This search looks for a crystal with a band gap of 1.92 eV, within 0.10 eV, among 12 crystals of space group R3m that contain oxygen. The band gap is calculated with PBE+D3(BJ) in Quantum ESPRESSO, one candidate at a time.

Earlier calculations provide the starting data. The table lists the mean nearest-neighbour distance for each candidate.

| candidate | mean nearest-neighbour distance (Å) |
|---|---|
| LiNO3 | 1.411 |
| AlInO3 | 1.988 |
| Al2CO | 1.913 |
| GaInO2 | 2.037 |
| RbNaCl2O8 | 1.697 |
| LiPO3 | 1.563 |
| AlGaO3 | 1.859 |
| Al3GaAg4Se4O4 | 2.325 |
| RbO3F | 1.890 |
| AlAuSeO | 2.302 |
| Li2Mg2CO | 2.131 |
| AlGa3Ag4Se4O4 | 2.362 |

In earlier results for crystals of space group R3m that contain oxygen, the mean nearest-neighbour distance and the band gap mostly move in opposite directions. Candidates with a larger mean nearest-neighbour distance are therefore expected to have a smaller band gap. This guides the choice. The search starts with AlGa3Ag4Se4O4. The result is 0.00 eV. Since the value is too low, the next crystal needs a smaller mean nearest-neighbour distance. GaInO2 has a mean nearest-neighbour distance of 2.037 Å. Its calculated value is 0.20 eV. The result lies below the target. The search moves to a smaller mean nearest-neighbour distance. The next candidate is RbNaCl2O8, with 1.697 Å. It yields 4.53 eV. The linear estimate through the last two points is a mean nearest-neighbour distance of about 1.902 Å. No remaining candidate matches it exactly. Al2CO is nearest, at 1.913 Å, and gives 0.00 eV. A straight line through the last two results puts the target at a mean nearest-neighbour distance of about 1.821 Å. Among the remaining candidates, AlGaO3 comes nearest, at 1.859 Å. It gives 1.97 eV. This crystal is the one that was looked for. The search ends here.